The search covers 13 crystals that contain gallium and stops at one whose maximum zone-centre phonon frequency without LO shift is 270.9 cm⁻¹, within 20.0 cm⁻¹. Calculations use r2SCAN in the unnamed plane-wave code, one candidate per run. The table below collects the volume per atom of all candidates, as obtained in earlier calculations.

<table>
<tr><th>candidate</th><th>structure</th><th>volume per atom (Å³)</th></tr>
<tr><td>GaAgTe2</td><td>I-42d</td><td>30.7</td></tr>
<tr><td>YAl2GaN4</td><td>Pm</td><td>12.4</td></tr>
<tr><td>Sc3GaO6</td><td>R-3</td><td>11.6</td></tr>
<tr><td>Al3GaIn2N6</td><td>P3m1</td><td>12.2</td></tr>
<tr><td>AlGaCu2Se4</td><td>I-4</td><td>21.7</td></tr>
<tr><td>AlGaIn2AsP3</td><td>Pmm2</td><td>23.5</td></tr>
<tr><td>Ga3SbAs2</td><td>I-4m2</td><td>24.7</td></tr>
<tr><td>GaSb</td><td>zinc blende</td><td>28.8</td></tr>
<tr><td>AlGa4N5</td><td>R3m</td><td>11.2</td></tr>
<tr><td>ZnGa2O4</td><td>spinel</td><td>10.3</td></tr>
<tr><td>Ga5SbAs4</td><td>Imm2</td><td>23.9</td></tr>
<tr><td>GaCuHg2S4</td><td>I-4</td><td>22.0</td></tr>
<tr><td>AlGa2InSb4</td><td>P3m1</td><td>30.5</td></tr>
</table>

Earlier results for crystals that contain gallium show that those with a larger volume per atom mostly have a lower maximum zone-centre phonon frequency without LO shift. The search uses this to choose the next candidate.

First calculated is YAl2GaN4. Its maximum zone-centre phonon frequency without LO shift comes out as 753.6 cm⁻¹.

The result lies above the target. Next is GaSb, whose volume per atom of 28.8 Å³ is larger, and the calculation gives 223.0 cm⁻¹.

Since the value is below the target, a crystal with a smaller volume per atom is chosen next. This is Ga3SbAs2, at 24.7 Å³, and it gives 254.1 cm⁻¹.

With this value inside the tolerance, the crystal is the one sought, and the workflow finishes after three runs.